Which of 12 films that contain germanium has an ionisation energy of 7.950 eV, within 0.200 eV? I calculated the ionisation energy for one candidate at a time, using PBEsol in VASP.

The band gap for each candidate, from earlier calculations:

\begin{tabular}{lrrr}
\hline
candidate & crystal structure & film & band gap (eV) \\
\hline
Si5Ge(010) & Imm2 & 17.4 Å, H-capped & 0.706 \\
Si2GeC(100) & Pmn2\_1 & 9.7 Å & 0.317 \\
Ge5Te4S(010) & Cm & 4.1 Å & 0.526 \\
GeSb2Se4(11-20) & R-3m & 7.7 Å & 0.548 \\
GeSnO4(110) & I4\_1md & 6.9 Å & 1.839 \\
GeO2(0001) & P3\_221 & 5.7 Å & 2.087 \\
GeTe(100) & – & 12 Å, Ge at the surface & 0.451 \\
GeSnPCl(11-20) & R3m & 3.9 Å & 0.633 \\
Ti2GeSnO8(010) & Immm & 9.8 Å & 1.021 \\
Ge4SnTe2S3(11-20) & R3m & 4.0 Å & 1.031 \\
Ge5Sn(010) & Imm2 & 12.4 Å, H-capped & 0.220 \\
GeSn4Te2S3(010) & R3m & 6.2 Å & 0.418 \\
\hline
\end{tabular}

The choice of candidates rests on earlier results for films that contain germanium: those with a larger band gap mostly have a higher ionisation energy.

First candidate: Ge5Sn(010), giving 4.173 eV. Since the value is too low, the next choice is GeSnO4(110), whose band gap is larger at 1.839 eV. The result is 8.070 eV. This crystal is the one being sought, so the search ends after two runs.